# Screening sheets that contain sulfur by interlayer binding energy

Which of these 9 sheets that contain sulfur reaches an interlayer binding energy of 0.280 J/m², within 0.030 J/m²? We find out by running PET-OMAD-S+D3(BJ) in UPET 0.3.1 on one candidate after another. For reference, these are the layer spacings of the candidates from earlier calculations.

```
candidate                          form  layer spacing (Å)
In2SeS              parallel, Se over S              8.687
WS2               turned 180°, S over W              5.906
ZrSeS            turned 180°, S over Zr              5.795
In2S3             turned 180°, S over S              9.368
GaInS2            turned 180°, S over S              8.345
WTeS       turned 180°, S over a hollow              6.228
SnSeS                parallel, S over S              5.689
MoTeS         parallel, S over a hollow              6.210
GaS              turned 180°, S over Ga              7.496
```

Among sheets that contain sulfur, a larger layer spacing mostly goes with a lower interlayer binding energy, according to earlier results. That helps us pick the next candidate.

We begin with GaS, which gives 0.426 J/m². Since the result is above the target, we pick In2SeS, with a larger layer spacing of 8.687 Å. Result: 0.301 J/m². So this is the crystal we wanted, and the search ends here.